Matching the band gap of HfSiO4 (Cmmm) to a goal through the biaxial strain in the (001) plane

At what biaxial strain in the (001) plane does the band gap of HfSiO4 (Cmmm) come to 3.44 eV, within 0.01 eV? Calculations with HSE06 in VASP answer this. Before these calculations, all structures were relaxed with PBE. The available settings are limited to -1.2, 0, +1.2 and +2.4 %.

The first run, at +1.2 %, gives 3.36 eV. Too low so far. To see which way the value moves, we make a second run at 0 %, which gives 3.44 eV. This is close enough to the target, and no further runs are needed.